### Matching a target band gap within crystals that contain boron

Search among 11 crystals that contain boron for a band gap of 3.322 eV within 0.200 eV, calculating one candidate at a time with G0W0@PBEsol in VASP. Relaxation of the structures was done earlier, with PBE.

The candidates, with mean atomic mass as already known:

| candidate | mean atomic mass (u) |
|---|---|
| BAs (zinc blende) | 43 |
| AlB5N6 (R3) | 14 |
| Al3BN4 (P-43m) | 18 |
| Ga3BP4 (P-43m) | 43 |
| Al2InBN4 (P3m1) | 29 |
| GaB3P4 (P-43m) | 28 |
| AlBP2 (P3m1) | 25 |
| BN (wurtzite) | 12 |
| B2SbAs (P3m1) | 55 |
| ScBN2 (P3m1) | 21 |
| ScAlGaBP4 (Pm) | 35 |

Earlier results for crystals that contain boron show that those with a higher mean atomic mass mostly have a smaller band gap. This guides the choice.

The first candidate, AlBP2, gives 1.157 eV. The value lies below the target, and a candidate with a lower mean atomic mass is taken: BN (12 u), which gives 6.740 eV. Linear estimate from the last two results: mean atomic mass about 20 u. Closest remaining is ScBN2, at 21 u, giving 3.399 eV. This crystal lies within tolerance of the target, and the search is complete.